### Al2SeS (P3m1): finding the biaxial strain in the (0001) plane that gives the wanted mean nearest-neighbour distance

At which biaxial strain in the (0001) plane does the mean nearest-neighbour distance of Al2SeS (P3m1) reach 2.390 Å, within 0.002 Å? I answered this with r2SCAN+D3(BJ) calculations in VASP. Runs are possible at 0, +1.5, +3 and +4.5 % and at no other settings.

At 0 % the result is 2.373 Å.

The result so far is too low. Since stretching a crystal usually moves its atoms apart, I moved to +1.5 %, which gives 2.389 Å.

This lies within the tolerance, which ends the search after two runs.